## Finding the share of In replaced by Al at which In3AsP2 (Cm) reaches a target lattice parameter b

For In3AsP2 (Cm), the aim is to find the share of In replaced by Al at which the lattice parameter b comes to 3.95 Å, within 0.02 Å, using PBE calculations in VASP 6.6.1. Within this work, runs are possible at 0, 33.3, 66.7, 83.3 and 100 % and at no other settings.

Starting at 0 %, the calculation gives 4.27 Å. A value that is too high at an end of the range leaves just one direction to go. So the search moves to 33.3 %. This run gives 4.15 Å. Linear estimation from the last two runs gives about 89 %. Of the available settings, 83.3 % lies nearest, and it yields 3.99 Å. Drawing a straight line through the last two results puts the target at about 96 %, so the next run is at 100 %, the nearest setting available. It gives 3.95 Å. Since this result is close enough to the target of 3.95 Å, the search ends.